### The band gap of SiGeO4 (I4_1md) as a function of strain along [001] under uniaxial stress

We searched for the strain along [001] under uniaxial stress that brings the band gap of SiGeO4 (I4_1md) to 4.3 eV within 0.1 eV, calculating each setting with r2SCAN in the unnamed plane-wave code. Calculations are available only at -2, -1, 0, +1 and +2 %, so the answer is limited to these settings.

Starting at 0 %, we obtain 4.0 eV. Since the value is too low and one run cannot tell which way to go, we checked +2 % as well and found 3.8 eV. From a straight line through the two latest points, the target should lie at about -3.0 %. The closest setting, -2 %, gives 4.3 eV. That is close enough to the target, 4.3 eV, and the search stops here after three runs.

Taken together, the runs described above are shown in the table below in the sequence in which they were done.

| strain (%) | band gap (eV) |
|---|---|
| 0 | 4.0 |
| 2 | 3.8 |
| -2 | 4.3 |